The question addressed here is at which pressure the shortest interatomic distance of HfB2 (P6/mmm) reaches 1.810 Å, within 0.001 Å. It is answered by PBEsol calculations in the unnamed code. Calculations can be carried out only at -2, -1, 0, 0.9, 2.1, 4.5, 9, 15, 22.5 and 30 GPa.

The initial run is made at 0.9 GPa and yields 1.804 Å.

The current value is too low. It is known that pressure usually brings the atoms closer together. The search therefore moves to -2 GPa, which yields 1.810 Å.

This value meets the target of 1.810 Å within the tolerance, and no further run is needed.